### Searching films that contain tin for a target work function

This search asks which of 8 films that contain tin has a work function of 4.0 eV to within 0.1 eV. Candidates are calculated one by one with PBEsol, using Quantum ESPRESSO. From earlier calculations, the candidates have the following mean nearest-neighbour distances.

\begin{tabular}{lrrr}
\hline
candidate & crystal structure & film & mean nearest-neighbour distance (Å) \\
\hline
ZrPdSn(110) & half-Heusler & 11.2 Å & 2.6785 \\
CdNiSn2(10-10) & P-3m1 & 14.6 Å & 2.6120 \\
Cu2PdSn(010) & P2\_1/m & 4.4 Å & 2.5872 \\
CuAuSn2(10-10) & P-3m1 & 3.7 Å & 2.6109 \\
CdSnS2(110) & P4/mmm & 8.4 Å & 2.6968 \\
Na2HgSn(110) & F-43m & 5.1 Å & 2.9683 \\
CaMnSn(100) & P4/nmm & 11.1 Å & 2.8088 \\
Cu2AuSn(010) & Cmcm & 9.6 Å & 2.6449 \\
\hline
\end{tabular}

Among films that contain tin, a larger mean nearest-neighbour distance has in earlier results mostly gone with a smaller work function, and we use this to pick the next candidate.

Our first choice is CdNiSn2(10-10), with a result of 4.3 eV. This is too high, so we go to a crystal with a larger mean nearest-neighbour distance: ZrPdSn(110), whose mean nearest-neighbour distance is 2.6785 Å. It gives 4.2 eV. A straight line through the last two points reaches the target at a mean nearest-neighbour distance near 2.8115 Å. The best match left is CaMnSn(100), with a mean nearest-neighbour distance of 2.8088 Å, which gives 3.5 eV. Linear estimation from the last two results points to a mean nearest-neighbour distance of about 2.7157 Å. Next is CdSnS2(110), closest at 2.6968 Å, giving 4.0 eV. So this is the crystal that matches the target of 4.0 eV, and the search ends.